### Finding the biaxial strain in the (001) plane that gives Zr3HfN4 (P4/mmm) a chosen strain normal to the plane

The question here is at which biaxial strain in the (001) plane the strain normal to the plane of Zr3HfN4 (P4/mmm) reaches -1.115 %, within 0.100 %. I answered it with PBE calculations in VASP. We were limited to runs at -2.4, -1.2, +1.2 and +2.4 %.

The search begins at +1.2 %. Here the result is -0.566 %. So far the result is too high. Since a crystal that is stretched in a plane usually gets thinner across it, the next setting should be +2.4 %. The run with +2.4 % gives -1.074 %. The result matches -1.115 % within the tolerance. So the search stops after two runs.